The question is which thickness of a film with (001) faces gives HfC (rock salt) a surface energy of 1.97 J/m², with a tolerance of 0.01 J/m². Runs with PBEsol in GPAW settle it. Our calculations admit no settings other than 4.6, 6.9, 9.2 and 11.5 Å.

We begin at 6.9 Å and obtain 2.00 J/m². This value is too high, and one run does not tell us which way to go, so we add a second run at 9.2 Å. It gives 1.99 J/m². The last change points the right way without reaching the target, so we push on to 11.5 Å. There we find 1.97 J/m². The value falls within the tolerance, which concludes the search.